# Finding the biaxial strain in the (001) plane that gives AgS (C2/c) its target volume per atom

At which biaxial strain in the (001) plane does the volume per atom of AgS (C2/c) hit 18.16 Å³, within 0.02 Å³? We find out by running LDA calculations in CP2K 2026.2. The settings available for runs are -2.4, -1.6, -0.8 and 0 %, and only those.

Our first run is at -1.6 %. It comes out at 17.88 Å³.

So far the result is too low. We know that stretching a crystal usually gives it more volume, so that points to 0 % as the next setting. It gives 18.15 Å³. That is inside the tolerance, so the search stops here after two runs.